Calculations with WC, carried out in ABINIT 10.8.3, were used to determine the pressure at which the mean nearest-neighbour distance of TiSiO4 (F-43m) equals 1.635 Å within 0.001 Å. Results exist for the settings 0, 2, 4 and 6 GPa only. Intermediate settings were not computed.

At 0 GPa, the initial calculation yields 1.652 Å. As pressure usually brings the atoms closer together, and the value obtained so far was too high, the search continued with 2 GPa. The result was 1.643 Å.

A linear estimate from the last two results places the target near 3.8 GPa. The closest setting, 4 GPa, gives 1.635 Å. This is within the tolerance, and the search ends here.